Problem: which of 10 films with (010) faces has an electron affinity of 2.32 eV, within 0.10 eV? The electron affinity is calculated with PBE in GPAW, one candidate at a time. The crystal structures had been relaxed with PBEsol beforehand. Earlier calculations give the band gap for each candidate, as listed below.

```
candidate       crystal structure                     film  band gap (eV)
Si5Sn(010)                   Imm2          5.9 Å, H-capped           1.12
Y2HfSiO7(010)                  Cm                    4.6 Å           3.16
BaH2(010)                    Pnma                    8.2 Å           2.62
BiSbSe3(010)                   Cc                   14.9 Å           0.65
Ru2Te3Se(010)                   –  13 Å, Se at the surface           0.25
AlGa5P6(010)                   Cm                    5.8 Å           0.40
Mg2SnO4(010)                 Pbam                   14.7 Å           2.96
Na2Zn2S3(010)              P2_1/c                    7.1 Å           2.44
YScIn2N4(010)                   –    9 Å, Y at the surface           1.39
Al2GaInS6(010)                 Cm                    3.7 Å           1.52
```

In earlier results for films with (010) faces, the band gap and the electron affinity mostly move in opposite directions: a larger band gap, a smaller electron affinity. This trend guides the search among the candidates. Y2HfSiO7(010) is calculated first and gives 1.58 eV. The value is below the target. The next candidate, BaH2(010), has a smaller band gap of 2.62 eV and yields 1.02 eV. BaH2(010) breaks the rule of thumb: its result is further from the target. Other factors than the band gap matter here. The search continues. To raise the result, Al2GaInS6(010) is taken next, with a smaller band gap of 1.52 eV. It gives 3.82 eV. From the last two results, a straight line places the target near a band gap of 2.11 eV. Nearest among those left: Na2Zn2S3(010) (2.44 eV). Result: 2.38 eV. This is the crystal that was looked for. The search took four runs.